Searching crystals of space group I-4m2 for a target formation energy

Which of 14 crystals of space group I-4m2 has a formation energy of −1.4965 eV/atom, within 0.0600 eV/atom? The formation energy is determined for one candidate at a time with VASP using PBEsol.

The table below lists the mean nearest-neighbour distance of each candidate, taken from earlier calculations.

| candidate | mean nearest-neighbour distance (Å) |
|---|---|
| GeP2Te4 | 2.770 |
| AlIn2Sb2As | 2.669 |
| FePtB2 | 2.005 |
| Ga3In2As4P | 2.487 |
| CoNi2Si3Ge3 | 2.367 |
| YSc2Ga4InN8 | 2.016 |
| BaMgSi3 | 2.779 |
| Ga2InAs2P | 2.451 |
| Zr2Ge2SnC | 2.395 |
| GeBi2Te2Se2 | 2.919 |
| SnBiSbS4 | 2.752 |
| Al3Sb2P | 2.540 |
| VSbO4 | 1.996 |
| Mg2Co3O5 | 1.924 |

Since earlier results for crystals of space group I-4m2 show that those with a larger mean nearest-neighbour distance mostly have a higher formation energy, the mean nearest-neighbour distance of each candidate offered a guide to where its formation energy would lie.

1. The first calculation, for Ga2InAs2P, returns −0.2671 eV/atom.
2. The value lies above the target, which points to a candidate whose mean nearest-neighbour distance is smaller. For Mg2Co3O5, with 1.924 Å, the result is −1.4587 eV/atom.

This value matches the target of −1.4965 eV/atom within the tolerance, so this crystal is the one sought.